## Target minimum direct gap: candidates from crystals of space group P2_1

Runs with PBEsol in VASP are made on 12 crystals of space group P2_1, one candidate at a time, to find one with a minimum direct gap of 0.614 eV to within 0.100 eV.

For each candidate, the formation energy from previous calculations is listed below.

| candidate | formation energy (eV/atom) |
|---|---|
| Co2SbAsSe2 | -0.389 |
| TiNbNO3 | -2.500 |
| CaLiGeHO4 | -2.156 |
| CaLiSnHO4 | -2.005 |
| SnCO4 | -1.310 |
| CaLiSiHO4 | -2.576 |
| Cd2SiGeN4 | -0.393 |
| Na5InSe2S2 | -0.993 |
| SnO2 | -1.324 |
| ZnCd3Se4 | -0.579 |
| Cd3Te3O10 | -1.127 |
| AlGaInN3 | -0.716 |

For crystals of space group P2_1, earlier data show a smaller minimum direct gap mostly accompanying a higher formation energy. That trend informs which candidate comes next.

Starting with Cd2SiGeN4: 1.728 eV. Too high. Moving to a higher formation energy, we try Co2SbAsSe2 (-0.389 eV/atom), which gives 0.571 eV. This crystal is the one sought, and the search ends.